For LiAg (CsCl type), which share of Li replaced by Ca gives a volume per atom of 24.73 Å³, within 0.50 Å³? We answer this with calculations in the unnamed code, using r2SCAN. Calculations can be run only at the following settings: 0, 33.3, 66.7 and 100 %.

The first run, at 66.7 %, gives 22.87 Å³. The result falls short of the target, but it does not tell us which way to go. A second run at 100 % gives 25.03 Å³. The value lies inside the tolerance, so the search finishes with two runs. An interpolation between the runs puts the point of exactly 24.73 Å³ at roughly 95.4 %.